We look for the biaxial strain in the (100) plane that brings the volume per atom of TaPt4S10 (C2/m) to 17.64 Å³ (tolerance 0.03 Å³), calculating with PBE+D3(BJ) in VASP 6.6.1. The choice is limited to -3, -2, -1 and 0 %. Settings in between can't be run.

A first run at 0 % comes out at 18.21 Å³. The value so far is too high. Since stretching a crystal usually gives it more volume, the next setting to try is -1 %. It gives 18.01 Å³. The linear estimate from the last two runs is about -2.9 %. The closest available setting is -3 %, and it gives 17.65 Å³. That is within the tolerance, so the search stops here.